### Search over strain along [001] under uniaxial stress for a wanted density of AlGa4InN6 (Cmmm)

Calculations with HISS in the unnamed plane-wave code were used to find the strain along [001] under uniaxial stress at which AlGa4InN6 (Cmmm) has a density of 7.336 g/cm³, within 0.004 g/cm³. Runs can only be carried out at the following settings: -1.6, -0.8, 0, +0.8 and +1.6 %.

The search was started at 0 %, where 7.309 g/cm³ was obtained.

The run so far gave a value that is too low, and stretching a crystal usually lowers its density. This points towards -0.8 %, which was run next and gave 7.329 g/cm³.

The last step went the right way but not far enough, so -1.6 %, further on, was run next. It gave 7.348 g/cm³.

Neither -1.6 % nor -0.8 % gives a result within the tolerance, although the target of 7.336 g/cm³ lies between their results and no available setting lies between them. The closest value, 7.329 g/cm³, was obtained with -0.8 %. The target would be reached at about -1.09 % on a straight line between the two.